Target: a band gap of 8.62 eV, within 0.20 eV, among 10 crystals of space group R-3c. Each candidate is calculated in turn with G0W0@PBEsol in VASP. The underlying structures come from a prior relaxation with PBE.

The candidates, with their known mean atomic mass:

| candidate | mean atomic mass (u) |
|---|---|
| TeO3 | 44 |
| WO3 | 58 |
| MgCO3 | 17 |
| CdSiO3 | 38 |
| CdCO3 | 34 |
| Ga2O3 | 37 |
| AlF3 | 21 |
| LaAlO3 | 43 |
| Al2O3 | 20 |
| GaF3 | 32 |

Among crystals of space group R-3c, a higher mean atomic mass has mostly gone with a smaller band gap in earlier results. The search uses this as a guide.

1. First, CdSiO3 is calculated: 4.02 eV.
2. This is too low, so a crystal with a lower mean atomic mass is next: Al2O3, at 20 u. It gives 8.51 eV.

The result is within tolerance, and the search ends with this crystal after two runs.